We searched 15 chlorine-doped crystals for one with a substitution energy of 1.615 eV (within 0.300 eV). Candidates were calculated one after another with LDA in VASP. Earlier calculations had given the change in volume per atom for every candidate, as shown in the following table.

| candidate | crystal structure | defect | change in volume (%) |
|---|---|---|---|
| MgSiO3 | C2/m | Cl-doped, cell of 30 atoms | 6.4 |
| Si2N2O | Cmc2_1 | Cl-doped, cell of 30 atoms | 3.7 |
| Ba2SrSn3O9 | P-3m1 | Cl-doped, cell of 30 atoms | 6.0 |
| WMo3N4 | P-6m2 | Cl-doped, cell of 32 atoms | 2.9 |
| PdTeSe | P3m1 | Cl-doped, cell of 27 atoms | 0.4 |
| NbCrAlC | P6_3mc | Cl-doped, cell of 32 atoms | 2.7 |
| Ta2O5 | Cmmm | Cl-doped, cell of 28 atoms | 2.5 |
| TaNbCN | R3m | Cl-doped, cell of 28 atoms | 3.2 |
| Sn4SeS7 | R3m | Cl-doped, cell of 24 atoms | 0.2 |
| WS2 | P6_3/mmc | Cl-doped, +3% biaxial strain in the (0001) plane, cell of 24 atoms | -0.1 |
| Zn2CdSe3 | P3m1 | Cl-doped, cell of 24 atoms | 0.9 |
| VO2 | P4_2/mnm | Cl-doped, cell of 24 atoms | 4.1 |
| IrSbS | Pmn2_1 | Cl-doped, cell of 24 atoms | 1.5 |
| Mg4Se3S | R3m | Cl-doped, cell of 32 atoms | 0.2 |
| MgZnCd4Se6 | Pm | Cl-doped, cell of 24 atoms | 1.2 |

Earlier results had shown that, for chlorine-doped crystals, the change in volume per atom and substitution energy mostly rise together, a larger change in volume per atom going with a higher substitution energy. This informed the choice. For Cl-doped MgZnCd4Se6, the first candidate, the result was 0.344 eV. Since the result was too low, we chose Cl-doped Ta2O5, with a larger change in volume per atom (2.5 %). Its result was 3.521 eV. From a linear estimate through the last two results, the target lay near a change in volume per atom of 1.7 %. Of the candidates left, Cl-doped IrSbS came closest with 1.5 %. It gave 1.429 eV. It was within the tolerance, so this crystal was the one sought and the search stopped.